# Exercise: adjusting the biaxial strain in the (0001) plane to set the density of Zn3TeSeS (P3m1)

We look for the biaxial strain in the (0001) plane that brings the density of Zn3TeSeS (P3m1) to 4.87 g/cm³, with a tolerance of 0.01 g/cm³, using PBE calculations in GPAW. The set of available settings is limited to -1.5, -0.75, 0, +0.75 and +1.5 %.

Starting at −0.75 %, we obtain 5.03 g/cm³. Our value is too high. It is known that stretching a crystal usually lowers its density, so the search continues with +0.75 %. This gives 4.92 g/cm³. From a straight line through the two most recent points, the target lies near +1.43 %. At +1.5 %, the nearest available setting, the result is 4.87 g/cm³. This result is close enough to the target, so no further runs are needed.